Target mean nearest-neighbour distance in crystals of space group R-3m

Target: a mean nearest-neighbour distance of 1.4189 Å, within 0.0400 Å. Candidates: 14 crystals of space group R-3m. Method: SevenNet-l3i5 in SevenNet, one candidate at a time. Known mean atomic mass of each candidate:

| candidate | mean atomic mass (u) |
|---|---|
| CaPbCl4 | 65 |
| SbAs3 | 87 |
| Mg2AlGa3O8 | 29 |
| AuPt | 196 |
| YOF | 41 |
| Li3AgH4F8 | 18 |
| Ga4C | 58 |
| YFe3 | 64 |
| Nb4MoN5 | 54 |
| AlNi | 43 |
| Al6Ni | 32 |
| GeSb2S4 | 63 |
| TiMoN2 | 43 |
| Ti2NO | 31 |

Earlier results for crystals of space group R-3m show that those with a higher mean atomic mass mostly have a larger mean nearest-neighbour distance. This guides the choice. First we calculate SbAs3. The mean nearest-neighbour distance is 2.5897 Å. This is too high. So a crystal with a lower mean atomic mass is next: Li3AgH4F8, with 18 u. It gives 1.4071 Å. This is the crystal the search looked for.